For SiGe3 (P3m1) I look for the strain along [1-100] under uniaxial stress that brings the mean nearest-neighbour distance to 2.4297 Å, give or take 0.0010 Å, using PBEsol in GPAW 26.7.0. My calculations are restricted to -2.4, -1.2, 0, +1.2 and +2.4 %, so the answer has to come from those runs.

Starting point: 0 %, giving 2.4254 Å. Stretching a crystal usually moves its atoms apart. With the current value too low, that points me to +2.4 %, and the run there gives 2.4322 Å.

The linear estimate from the last two runs is about +1.5 %. Nearest setting available: +1.2 %. Result: 2.4291 Å. That is within the tolerance, so I stop here after three runs.